**Search over share of Bi replaced by Sb for a chosen volume per atom of GaBi (P4/nmm)**

The volume per atom of GaBi (P4/nmm) was to be brought to 27.09 Å³, within 0.08 Å³, by choosing the share of Bi replaced by Sb. Each run used PBE in VASP 6.6.1. Runs were possible only at 0, 25, 50 and 100 %.

At 50 %, the first run gave 26.70 Å³. The value was below the target. With a single run the direction was unknown, so a second run followed at 25 %, giving 27.11 Å³. That met the target of 27.09 Å³ within the tolerance, which closed the search.